## Tuning the density of Ga4SbAsP2 (Cm) by biaxial strain in the (001) plane

Calculations with PET-OMAD-S in UPET were used to determine at which biaxial strain in the (001) plane the density of Ga4SbAsP2 (Cm) came to 5.029 g/cm³, within 0.010 g/cm³. Runs were possible at -2.4, -1.2, 0, +1.2 and +2.4 % and at no intermediate or further settings.

The first run, at 0 %, gave 4.924 g/cm³. The value so far was too low. Since stretching a crystal usually lowers its density, the next run used -2.4 %, which gave 5.071 g/cm³. A linear estimate from the last two runs put the target at about -1.7 %, so the next run was made at the nearest available setting, -1.2 %. It gave 4.998 g/cm³. The target of 5.029 g/cm³ lay between the results for -2.4 % and -1.2 %, which were neighbouring settings, but neither result was within the tolerance. The closer of the two was -1.2 %, with 4.998 g/cm³. A straight line between the two results reached the target at about -1.7 %.